## Locating the strain along [001] under uniaxial stress that gives ZrHfO4 (I4_1/a) a chosen volume per atom

The aim is to find the strain along [001] under uniaxial stress at which the volume per atom of ZrHfO4 (I4_1/a) reaches 11.17 Å³, to within 0.01 Å³. Calculations with r2SCAN in VASP are used for this. The available settings are limited to 0, +0.5, +1 and +1.5 %.

At 0 %, the first result is 11.12 Å³.

Because stretching a crystal usually gives it more volume, a value that is too low points towards +0.5 %. That setting yields 11.17 Å³. The result is close enough to the target, and no further runs are needed.